Matching a required transverse speed of sound within crystals that contain tin

Sought: one of 12 crystals that contain tin with a transverse speed of sound of 3.67 km/s, within 0.08 km/s. Candidates are calculated one at a time with SevenNet-l3i5 in SevenNet 0.13.0. Each candidate is listed with its known mean atomic mass:

```
candidate            mean atomic mass (u)
HfSnS4 (Pc)                          70.9
SnPb2TeSe2 (P-3m1)                  136.4
Mg2SiSnN4 (C2)                       31.4
AgAuSn2 (P3m1)                      135.6
Si5Ge3Sn4 (Cm)                       69.4
Sr2HfSnO6 (P4/m)                     56.8
AlGaSnO5 (P2/m)                      36.9
Sn3PbSeS3 (Imma)                     92.3
KScSn2O6 (Amm2)                      41.7
Zn4SiSnO8 (F-43m)                    38.3
Sr3Nb2SnO9 (P4/mmm)                  47.4
Hf2Sn3O10 (R-3m)                     58.2
```

Within crystals that contain tin, earlier results show mean atomic mass and transverse speed of sound mostly moving in opposite directions, a higher mean atomic mass with a lower transverse speed of sound. This guides the search.

Sr3Nb2SnO9 is calculated first and gives 3.56 km/s.

The value lies below the target, so KScSn2O6 is chosen for its lower mean atomic mass, 41.7 u. It yields 3.10 km/s.

Contrary to the rule of thumb, the result for KScSn2O6 moved away from the target, which shows that mean atomic mass is not all that counts. Since the result is too low, I moved to a crystal with a lower mean atomic mass, namely AlGaSnO5 (36.9 u), which gives 3.65 km/s.

This is within the tolerance, and the search stops at this crystal after three runs.